## Which of the crystals of space group P-1 has the wanted band gap

The question is which of 10 crystals of space group P-1 has a band gap of 0.402 eV, within 0.080 eV. I calculate the band gap with PBE in CP2K, one candidate at a time. Earlier calculations give the mean nearest-neighbour distance for each candidate, listed below.

```
candidate     mean nearest-neighbour distance (Å)
Ta2NbWO8                                    2.007
Ba2NaCu2AgO4                                2.077
Zn2Al3                                      2.773
VBi2SbO8                                    1.981
LaYH2O4                                     1.638
CsSb2S4                                     2.575
ZrHfTi2O8                                   1.987
Rb4SnO4                                     2.386
WMo3                                        2.735
Pb5SeS4                                     3.016
```

For crystals of space group P-1, earlier results show the band gap mostly falling as the mean nearest-neighbour distance rises. I use this to pick the next candidate.

1. My first calculation is for VBi2SbO8 and gives 1.213 eV.
2. Too high, so I move to a larger mean nearest-neighbour distance. Rb4SnO4 has 2.386 Å and comes out at 2.051 eV.
3. With Rb4SnO4, the result gets worse instead of better, so the mean nearest-neighbour distance does not settle everything. Since the result lies above the target, I pick Pb5SeS4, whose mean nearest-neighbour distance is larger at 3.016 Å. It gives 0.387 eV.

This meets the target 0.402 eV within the tolerance, and the search ends with this crystal.